Calculations with PBE, carried out in the unnamed code for one candidate after another, are used to find which of 10 crystals that contain aluminium has a bulk modulus of 43 GPa within 4 GPa. Each candidate has a formation energy known from earlier calculations. These values appear in the following table.

| candidate | structure | formation energy (eV/atom) |
|---|---|---|
| Sc3Al2N5 | Immm | -1.537 |
| YSc3AlN5 | R3m | -1.615 |
| YScAlN3 | C2/c | -1.385 |
| TaAl5 | P6_322 | -0.164 |
| MgHfAl2O6 | P4/mmm | -2.610 |
| AlN | wurtzite | -1.373 |
| TiAlNi2 | Heusler | -0.628 |
| AlCo | CsCl type | -0.595 |
| ScAlIn2N4 | Cm | -0.615 |
| AlGaIn2Sb4 | P3m1 | -0.116 |

Earlier results for crystals that contain aluminium show that those with a higher formation energy mostly have a lower bulk modulus. This trend guides the choice of candidates.

For Sc3Al2N5, the first candidate, the calculation gives 213 GPa. Being too high, the value points to a higher formation energy. Accordingly, AlGaIn2Sb4 (-0.116 eV/atom) is calculated next, giving 41 GPa. Since this falls within the tolerance, the search is complete and this crystal is the answer.